The question is which of 11 films that contain magnesium has a band gap of 2.9 eV, within 0.1 eV. We calculate the band gap one candidate at a time with PBEsol in GPAW 26.7.0.

For each candidate, the mean nearest-neighbour distance from earlier calculations is listed below.

\begin{tabular}{lrrr}
\hline
candidate & crystal structure & film & mean nearest-neighbour distance (Å) \\
\hline
MgCdTe2(11-20) & R3m & 9.2 Å & 2.749 \\
Li5Mg(10-10) & P-62m & 13.7 Å & 3.002 \\
MgCdSeS(11-20) & P3m1 & 6.3 Å & 2.453 \\
MgZr2Hf2Zn(110) & – & 9 Å, Mg at the surface & 2.845 \\
MgZn3S4(11-20) & P3m1 & 5.7 Å & 2.283 \\
Mg2Cu3Si(10-10) & P6\_3/mmc & 4.3 Å & 2.525 \\
MgZnPI(11-20) & P3m1 & 8.5 Å & 2.405 \\
MgTe(10-10) & wurtzite & 11.9 Å & 2.738 \\
MgAl2Cu(001) & Cmcm & 3.5 Å & 2.521 \\
MgZn2O3(001) & Immm & 18.0 Å & 2.086 \\
MgTa2O6(001) & P4\_2/mnm & 13.8 Å & 1.928 \\
\hline
\end{tabular}

For films that contain magnesium, earlier results point to a trend: as the mean nearest-neighbour distance goes up, the band gap mostly goes down. So a larger mean nearest-neighbour distance suggests a smaller band gap, and we pick accordingly.

Starting with MgCdSeS(11-20), we get a band gap of 2.4 eV. Too low. Next is MgZn3S4(11-20), whose mean nearest-neighbour distance is smaller at 2.283 Å, and it gives 2.9 eV. This one is within tolerance: MgZn3S4(11-20) comes out at 2.9 eV against a target of 2.9 eV, found in two runs.